## Finding a crystal of the required mean nearest-neighbour distance among crystals that contain platinum

This search goes through 14 crystals that contain platinum one at a time, calculating the mean nearest-neighbour distance with AM05 in VASP, until one reaches 2.392 Å within 0.010 Å. Known values of mean atomic mass for all candidates:

| candidate | mean atomic mass (u) |
|---|---|
| Pt2Ge (P6_3/mmc) | 154.3 |
| AlAgPtRh (Pmmm) | 108.2 |
| NiPtGe (P4/nmm) | 108.8 |
| CoPt2Si6 (I4/mmm) | 68.6 |
| Fe3CoNiPt (P4mm) | 80.0 |
| Fe2Co3Pt3 (P-4m2) | 109.2 |
| Cu2Pt (Cmcm) | 107.4 |
| PtReSb (half-Heusler) | 167.7 |
| TaPtSi2 (P4/mmm) | 108.0 |
| Ga2NiPt (P4/mmm) | 98.3 |
| Ti4PdPt3Ge4 (P-43m) | 97.8 |
| Ta2PtRu (I4/mmm) | 164.5 |
| Pt2Si (P6_3/mmc) | 139.4 |
| PtSb (NiAs type) | 158.4 |

The choice is steered by earlier results for crystals that contain platinum, in which mean atomic mass and mean nearest-neighbour distance mostly rise together, a higher mean atomic mass going with a larger mean nearest-neighbour distance.

1. Starting with Pt2Ge: 2.571 Å.
2. As the result is above the target, the next candidate should have a lower mean atomic mass. TaPtSi2, at 108.0 u, comes out at 2.649 Å.
3. The result for TaPtSi2 moved away from the target, against the rule of thumb, so mean atomic mass is not all that counts. The search goes on. Since that is too high, CoPt2Si6 is run next for its lower mean atomic mass (68.6 u). It gives 2.389 Å.

That is the one. Three runs in all.